### Finding the strain along [1-100] under uniaxial stress that gives Al7In2Ni6 (R3) a set uniaxial stress

Using UPET with PET-OMAD-S, we change the strain along [1-100] under uniaxial stress for Al7In2Ni6 (R3) until its uniaxial stress lies within 0.4 GPa of 3.0 GPa. Only -2.4, -1.2, +1.2 and +2.4 % are available as settings for the runs.

The first run, at +2.4 %, gives 4.2 GPa. So far the result is too high, and more stretching needs more tensile stress. The search therefore moves to +1.2 % and obtains 2.1 GPa. Between the neighbouring settings +1.2 % and +2.4 % the result passes 3.0 GPa, yet both miss the tolerance. The nearer is +1.2 % at 2.1 GPa, and interpolating between them gives roughly +1.7 %.